We look for the pressure at which Y2InCu3O6 (C2/m) has a band gap of 2.17 eV. A deviation of up to 0.01 eV is accepted. Each run is an MGGAC calculation with VASP 6.6.1. The crystal structures were relaxed beforehand with r2SCAN. The list of possible settings is fixed: 0, 4, 8 and 12 GPa. Runs at other settings are not possible.

The first run, at 12 GPa, gives 2.43 eV. Run one sat at the edge of the available settings. The value it gave was too high. So the search can only move one way from here. Next up is 4 GPa, which gives 2.27 eV. A straight line through the last two points hits the target near -1.0 GPa. Running at 0 GPa, the closest setting, gives 2.17 eV. That is within the tolerance of the target. The search ends here.